For CuAgS (Cmcm), the biaxial strain in the (001) plane is sought at which the volume per atom equals 19.50 Å³, within 0.05 Å³. Calculations with PBE, carried out in VASP 6.6.1, provide the answer. Only the settings -1.5, 0, +1.5 and +3 % are accessible to calculation.

The search begins at 0 %, where the value obtained is 19.17 Å³. The next run uses +3 % and gives 19.78 Å³. This setting was chosen because the value so far was too low, and stretching a crystal usually gives it more volume. Drawing a straight line through the two most recent results, one expects the target at roughly +1.6 %. At +1.5 %, the nearest setting to this, the value is 19.50 Å³. The deviation from the target is within the tolerance, and the search ends here.

All runs discussed in this entry are summarised in the table below, in chronological order.

| strain (%) | volume per atom (Å³) |
|---|---|
| 0 | 19.17 |
| 3 | 19.78 |
| 1.5 | 19.50 |